The workflow varies the thickness of a hydrogen-capped film with (110) faces for SiGe (zinc blende). It stops when the calculated electron affinity is within 0.040 eV of 2.617 eV. All runs use LDA in CP2K. The available settings are limited to 3.9, 7.9, 11.8 and 15.7 Å.

At 15.7 Å, the first run gives 3.420 eV. With 7.9 Å, the second run gives 3.160 eV. It is chosen because the first run, made at the end of the range, gave a value that is too high. Only one side of the range was left to search. The direction was right, but the step was too small. A run at 3.9 Å, further along, follows. The result is 2.622 eV. The result is close enough to the target. The search finishes after three runs.